### Which of the films with (11-20) faces has the wanted ionisation energy

The task: among 13 films with (11-20) faces, find one with an ionisation energy of 4.727 eV, give or take 0.090 eV. Each candidate is calculated separately with PBE+D4, using CP2K 2026.2. The atomic positions and cell shapes were taken from a relaxation with PBEsol.

Earlier calculations give the band gap for each candidate, as listed here.

```
candidate	crystal structure	film	band gap (eV)
AlGaPN(11-20)	P3m1	3.5 Å	2.506
MgZnSe2(11-20)	P3m1	6.1 Å	2.515
BaCa2S3(11-20)	P-3m1	6.2 Å	1.456
CdZnS2(11-20)	P3m1	5.9 Å	2.365
GaAs(11-20)	wurtzite	8.0 Å	1.436
CsRbH2(11-20)	R-3m	4.3 Å	2.333
In2AsN(11-20)	P3m1	7.7 Å	0.405
GaAl3N4(11-20)	P3m1	4.7 Å	1.872
GaInSb2(11-20)	R3m	4.5 Å	1.041
Zn2SeS(11-20)	P3m1	7.8 Å	2.475
AlBiO3(11-20)	R3c	5.4 Å	2.318
GaIn4As5(11-20)	R3m	8.5 Å	0.956
InCuO2(11-20)	P6_3/mmc	6.6 Å	0.230
```

Among films with (11-20) faces, a larger band gap has mostly gone with a higher ionisation energy in earlier results, which tells us where to look. First up is CdZnS2(11-20), with a result of 6.119 eV. Too high a result points to a smaller band gap, and GaIn4As5(11-20), at 0.956 eV, is calculated next, yielding 4.798 eV. The result is close enough, so the search can stop here with this crystal.